For Al2GaB2N5 (R3m), which strain along [0001] under uniaxial stress gives a band gap of 3.23 eV, within 0.01 eV? We answer this with calculations in CP2K, using optB88-vdW. All structures had first been relaxed with PBE, and the calculations were then done on them. Only the settings -3.6, -2.4, -1.2 and 0 % are available for calculation.

We begin at 0 %, which gives 3.06 eV.

With the first run already at an end of the range and its value too low, there was just one direction left to go. Moving that way to −2.4 % gave 3.23 eV.

This is within the tolerance of the target, and the search is complete.